### The bulk modulus of crystals that contain lanthanum and a search for a target value

The question is which of 11 crystals that contain lanthanum has a bulk modulus of 25.7 GPa, within 4.0 GPa. The bulk modulus is calculated for one candidate at a time, with MACE-MPA-0 in MACE 0.3.16. Earlier calculations give the mean nearest-neighbour distance of each candidate. The table lists them.

```json
[
  {"candidate": "KLaCr2O6", "structure": "P4/mmm", "mean nearest-neighbour distance (Å)": 2.10},
  {"candidate": "LaCeO3", "structure": "P3m1", "mean nearest-neighbour distance (Å)": 2.41},
  {"candidate": "LaY5Nb2O14", "structure": "C2/m", "mean nearest-neighbour distance (Å)": 2.12},
  {"candidate": "LaGdSeO2", "structure": "P3m1", "mean nearest-neighbour distance (Å)": 2.49},
  {"candidate": "AcLa", "structure": "P4/mmm", "mean nearest-neighbour distance (Å)": 3.86},
  {"candidate": "La2Al4Ni3Ag3", "structure": "Amm2", "mean nearest-neighbour distance (Å)": 2.63},
  {"candidate": "La2NiS4", "structure": "I4/mmm", "mean nearest-neighbour distance (Å)": 2.62},
  {"candidate": "La3Mg", "structure": "Cu3Au type", "mean nearest-neighbour distance (Å)": 3.64},
  {"candidate": "LaScO3", "structure": "P2/m", "mean nearest-neighbour distance (Å)": 2.20},
  {"candidate": "CaLa2SnO6", "structure": "P2_1/c", "mean nearest-neighbour distance (Å)": 2.18},
  {"candidate": "LaGdRu4Si4", "structure": "Cmmm", "mean nearest-neighbour distance (Å)": 2.56}
]
```

We use a rule from earlier results for crystals that contain lanthanum. In these crystals, the bulk modulus mostly falls as the mean nearest-neighbour distance rises. So a larger mean nearest-neighbour distance points to a lower bulk modulus.

The first crystal tried is LaScO3. The result is 103.1 GPa. The value is too high. We therefore choose a crystal with a larger mean nearest-neighbour distance. That crystal is La3Mg, with 3.64 Å. It gives 23.7 GPa. With 23.7 GPa, La3Mg lies within the tolerance. The search ends after two runs.